## Exercise: screening crystals that contain indium by band gap

Among 12 crystals that contain indium, one with a band gap of 0.694 eV, within 0.050 eV, is to be found. Candidates are calculated one by one with optB88-vdW in CP2K. Before these calculations, the structures were relaxed with a different method, PBEsol.

We already know the mean atomic mass of all candidates:

| candidate | structure | mean atomic mass (u) |
|---|---|---|
| GaInCu2O4 | P-3m1 | 47.0 |
| Al2GaInBP5 | R3m | 40.4 |
| GaIn2N3 | P-3m1 | 56.9 |
| Al5InP6 | P31m | 36.3 |
| Sc3AlInN5 | R3m | 34.7 |
| Al2GaInBAs5 | R3m | 62.4 |
| Al2GaInBN5 | R3m | 31.9 |
| Sc3AlIn2N6 | P3m1 | 39.6 |
| In2O3 | R-3c | 55.5 |
| InSn | C2/m | 116.8 |
| Ga2InBP4 | Pm | 48.6 |
| Al3In3S7 | Pm | 50.0 |

Among crystals that contain indium, a higher mean atomic mass mostly goes with a smaller band gap, according to earlier results. This helps us choose the next candidate. The first candidate is GaIn2N3, and its band gap comes out as 0.377 eV. This is too low, so we turn to a crystal with a lower mean atomic mass: Ga2InBP4, with 48.6 u. It gives 0.375 eV. Contrary to the rule of thumb, Ga2InBP4 takes us further from the target. Other factors besides the mean atomic mass must play a role, and we carry on. We are below the target, so we move to Al5InP6, with a lower mean atomic mass of 36.3 u. Its result is 2.039 eV. Drawing a straight line through the last two points, we expect the target near a mean atomic mass of 46.2 u. The closest remaining candidate is GaInCu2O4, at 47.0 u, which yields 0.383 eV. The linear estimate from the last two results is a mean atomic mass of about 45.0 u. We take Al2GaInBP5, whose mean atomic mass of 40.4 u is nearest, and obtain 0.157 eV. The value for Al2GaInBP5 is further from the target than before. This shows that the mean atomic mass alone does not fix the result, and the search continues. We are below the target, so we move to Sc3AlIn2N6, with a lower mean atomic mass of 39.6 u. Its result is 0.729 eV. The result fits the target of 0.694 eV, so this is the crystal we wanted. In all, the search took six runs.